The aim is to locate the share of Rb replaced by Na for which the volume per atom of Rb (bcc) comes to 71.334 Å³ within 3.000 Å³, using MACE-MPA-0 in MACE 0.3.16. Keep in mind that the available settings are limited to 0, 33.3, 66.7, 83.3 and 100 %.

A first calculation at 83.3 % comes out at 45.194 Å³. That is lower than wanted. To find out in which direction to move, a second run was done at 33.3 %, with the result 70.906 Å³. This is close enough to the target of 71.334 Å³, and the search ends after two runs.